Target: a density of 5.51 g/cm³ ± 0.01 g/cm³ for Ti3VC2N2 (Cm). Runs with PET-MAD-S 1.6 in UPET 0.3.1 vary the biaxial strain in the (001) plane until the target is met. Runs are possible only at -3.6, -2.4, -1.2 and 0 %.

The first try uses −3.6 % and yields 5.60 g/cm³. The current result is too high. It is known that stretching a crystal usually lowers its density. This points to −1.2 %, which gives 5.42 g/cm³. A straight line through the last two runs reaches the target near −2.4 %. The nearest available setting is −2.4 %, which gives 5.51 g/cm³. This meets the target of 5.51 g/cm³ within the tolerance, and the search stops.